Finding a crystal with a chosen band gap among crystals that contain bromine

Aim: a crystal among 9 crystals that contain bromine with a band gap of 2.115 eV, within 0.200 eV. Method: GLLB-SC in GPAW 26.7.0, one candidate at a time. The geometries had been relaxed with r2SCAN before I ran these calculations. For every candidate I already have the mean atomic mass:

```
candidate                   mean atomic mass (u)
Sr2IBr3 (P-6m2)                             90.3
Na4Br3Cl (Pm-3m)                            45.9
AgBr (Cmcm)                                 93.9
NaBr (Cmcm)                                 51.4
AgBr (rock salt)                            93.9
RbPbBr3 (cubic perovskite)                 106.5
K4Br2O (I4/mmm)                             47.5
Rb3BrO (Pm-3m)                              70.5
K2PtBr6 (Fm-3m)                             83.6
```

For crystals that contain bromine, earlier results show the mean atomic mass and the band gap mostly moving in opposite directions: a higher mean atomic mass, a smaller band gap. I choose the candidates with this in mind.

For the first candidate, AgBr (rock salt), the result is 1.842 eV. Too low. The next candidate has a lower mean atomic mass: K2PtBr6 (83.6 u). The result is 2.058 eV. The result is close enough to 2.115 eV, so this crystal is my answer.